## Finding the strain along [001] under uniaxial stress that gives ZrTi2Pb3O9 (P4mm) a chosen minimum direct gap

The minimum direct gap of ZrTi2Pb3O9 (P4mm) is to be brought to 1.867 eV, within 0.008 eV, by choosing the strain along [001] under uniaxial stress. LDA calculations in VASP 6.6.1 are used. Calculations are available only at -1, -0.5, 0, +0.5 and +1 %.

The first run, at 0 %, gives 1.786 eV. The value is too low. With only one run, the direction is unclear. A run at +1 % gives 1.871 eV. At +1 %, the result of 1.871 eV meets the target of 1.867 eV. The search ends after two runs.